Calculations with PET-OMat-S in UPET, done for one candidate at a time, are used to find which of 12 crystals that contain strontium has a volume per atom of 12.620 Å³, within 0.300 Å³.

Below, each candidate appears with its known mean atomic mass.

```
candidate  structure  mean atomic mass (u)
SrEuO2            Pm                 67.89
Sr2TaAlO6      Fm-3m                 47.92
Sr2FeO3         Immm                 46.51
Sr2NiMoO6       I4/m                 42.59
SrZrO3      P6_3/mmc                 45.37
SrPdPt         P-4m2                129.71
Sr3TiMoO7       I4mm                 43.22
SrCaRu2O6      I-42m                 42.58
SrMg2CdH8      P-3m1                 21.39
Ba3SrSi8         R32                 60.36
SrB6           Pm-3m                 21.78
Sr2VCrO6      P4/mmm                 37.42
```

Earlier results for crystals that contain strontium show that those with a higher mean atomic mass mostly also have a larger volume per atom. This guides the choice of candidates.

First comes SrZrO3, whose volume per atom comes out as 15.117 Å³. This is too high, so a crystal with a lower mean atomic mass comes next: SrB6, whose mean atomic mass is 21.78 u. It gives 10.549 Å³. Next is Sr2VCrO6, with a mean atomic mass of 37.42 u, closest among the remaining candidates to the estimate of 32.48 u from a straight line through the last two results. It gives 11.911 Å³. For SrCaRu2O6, chosen for its higher mean atomic mass of 42.58 u after a result that was too low, the calculation gives 12.051 Å³. The next candidate, Sr3TiMoO7, has a higher mean atomic mass (43.22 u), as the last result was too low. It gives 13.754 Å³. Too high. Moving to a lower mean atomic mass, the next choice is Sr2NiMoO6 (42.59 u), which yields 12.561 Å³. That is close enough to 12.620 Å³, so the search stops after six runs.